### Biaxial strain in the (0001) plane required for a target mean nearest-neighbour distance of In4Se3S (P3m1)

Calculations with PET-MAD-S 1.6+D3(BJ) in UPET determine the biaxial strain in the (0001) plane at which the mean nearest-neighbour distance of In4Se3S (P3m1) comes to 2.6120 Å, within 0.0010 Å. Calculations are available only at -1.5, -0.75, 0, +0.75 and +1.5 %.

Starting at −1.5 % gives 2.5983 Å.

The value so far is too low. Since stretching a crystal usually moves its atoms apart, the next setting is 0 %, which gives 2.6124 Å. This meets the target within the tolerance, and no further runs are needed.